Sought is a crystal among 11 crystals that contain niobium whose band gap is 2.266 eV (within 0.100 eV). Candidates are calculated one after the other with mBJ, using VASP. Prior to these calculations, the structures were relaxed with PBE.

Known values of mean atomic mass for all candidates are given in the following table.

<table>
<tr><th>candidate</th><th>structure</th><th>mean atomic mass (u)</th></tr>
<tr><td>Sc2TaNbO8</td><td>Cmmm</td><td>40.98</td></tr>
<tr><td>Na2TaNbO6</td><td>P4/mmm</td><td>41.58</td></tr>
<tr><td>Sr2ScNbO6</td><td>P4/mmm</td><td>40.91</td></tr>
<tr><td>Li16Nb2N8O</td><td>R-3</td><td>15.74</td></tr>
<tr><td>KNbO3</td><td>cubic perovskite</td><td>36.00</td></tr>
<tr><td>NbGaPb2O6</td><td>P4/mmm</td><td>67.30</td></tr>
<tr><td>Lu3NbO7</td><td>Cmcm</td><td>66.35</td></tr>
<tr><td>LiNbO3</td><td>R-3c</td><td>29.57</td></tr>
<tr><td>NbN</td><td>I4_1md</td><td>53.46</td></tr>
<tr><td>NbGaSn2O6</td><td>P4/mmm</td><td>49.60</td></tr>
<tr><td>TaNbSe5</td><td>Cm</td><td>95.53</td></tr>
</table>

For crystals that contain niobium, earlier results indicate that the band gap is mostly smaller when the mean atomic mass is higher. This trend was applied when selecting candidates. The first candidate is TaNbSe5, for which 0.675 eV is obtained. The result is below the target. NbGaPb2O6, whose mean atomic mass is lower (67.30 u), is calculated next, and 1.799 eV is obtained. The linear estimate from the last two results is a mean atomic mass of about 55.57 u. The remaining candidate nearest to that is NbN, at 53.46 u, and it gave 0.415 eV. For NbN, the value moved away from the target, contrary to the rule of thumb. The mean atomic mass is therefore not the only factor, and the search goes on. Since the value is too low, a lower mean atomic mass is looked for. Li16Nb2N8O (15.74 u) is chosen and gives 4.469 eV. Fitting a straight line to the last two results gives a mean atomic mass of about 36.24 u. So KNbO3 is next, at 36.00 u. Its result is 2.259 eV. With this, the sought crystal is found, and no further candidates were calculated.